For Mg2Ni (P6_222), we want to find the biaxial strain in the (10-10) plane at which the strain normal to the plane comes to 1.59 %, within 0.20 %. We answer this with calculations using PBEsol in the unnamed code. Only the following settings are open to us for calculations: -2.4, -1.2, +1.2 and +2.4 %. Any answer must come from one of these.

As a starting point we choose −1.2 %, and the calculation gives 0.77 %. At this point the result is too low. Here a basic fact helps us: a crystal that is stretched in a plane usually gets thinner across it. Following it, we choose −2.4 % for the next run and obtain 1.61 %. We have reached 1.59 % within the tolerance, and the search ends here.